We now ask which of 10 crystals of space group P-3m1 has a net spin moment per atom of 0.351 μB, within 0.020 μB, calculating the net spin moment per atom for one candidate at a time with LDA in SIESTA. The crystal structures used here had been relaxed beforehand with PBE.

Each candidate's density of states near the Fermi level is already available from earlier calculations, and the table below sets these values out.

| candidate | DOS within 0.2 eV of the Fermi level (states/eV per atom) |
|---|---|
| MnCo2RuSi2 | 0.57 |
| Co2Ru3 | 1.58 |
| Ni2CuO3 | 0.68 |
| MnCo2RuSn2 | 0.50 |
| CoCu | 0.64 |
| NiPd5 | 1.93 |
| MnCo2RuPb2 | 0.58 |
| VCuS2 | 1.02 |
| Fe2Si | 0.70 |
| MnZnTe2 | 0.47 |

Earlier results for crystals of space group P-3m1 show that those with a higher density of states near the Fermi level mostly have a smaller net spin moment per atom, and this guides our choice among the candidates.

Our first choice is VCuS2, for which we obtain 0.463 μB.

As the last result is too high, we pick Co2Ru3, whose density of states near the Fermi level of 1.58 states/eV per atom is higher, and find 0.342 μB.

This crystal thus meets the target of 0.351 μB within the tolerance, and the search is complete after two runs.